## Finding the right strain along [100] under uniaxial stress for a target volume per atom of TiAu4 (I4/m)

The question here: at what strain along [100] under uniaxial stress does the volume per atom of TiAu4 (I4/m) reach 17.004 Å³, within 0.005 Å³? We answer it with r2SCAN calculations in the unnamed plane-wave code. Only the settings -1.5, -0.75, 0, +0.75 and +1.5 % can actually be computed here.

We start at +0.75 % and get 16.977 Å³. We are too low at the moment. Recall that stretching a crystal usually gives it more volume. Following that, we try +1.5 % next, which gives 17.002 Å³. That is within the tolerance, so the search ends here after two runs.